Given 11 crystals that contain magnesium, we look for one whose minimum direct gap equals 1.7 eV within 0.1 eV, calculating candidates one by one with r2SCAN in VASP. These calculations start from structures relaxed with PBEsol.

For all candidates, the mean atomic mass is available beforehand:

| candidate | mean atomic mass (u) |
|---|---|
| MgZn5O6 (R3) | 37.3 |
| MgTiO3 (cubic perovskite) | 24.0 |
| Mg3ZnS4 (P-6m2) | 33.3 |
| MgHg3Se2S2 (Amm2) | 106.0 |
| MgZnSe2 (Cm) | 61.9 |
| Mg2ZnHgTe4 (Cm) | 103.1 |
| Mg2Hg2SeS3 (P3m1) | 78.1 |
| Mg3ZnO4 (R-3m) | 25.3 |
| KMgSb (P4/nmm) | 61.7 |
| Mg3Zn4Se4S3 (Imm2) | 53.3 |
| MgGeAs2 (I-42d) | 61.7 |

Earlier results for crystals that contain magnesium show that those with a higher mean atomic mass mostly have a smaller minimum direct gap. This guides the choice of the next candidate.

We begin with MgGeAs2 and obtain 1.2 eV. The result is below target, so a lower mean atomic mass is called for. MgZn5O6 has 37.3 u and comes out at 1.7 eV. Since this agrees with the target 1.7 eV, the crystal sought has been found.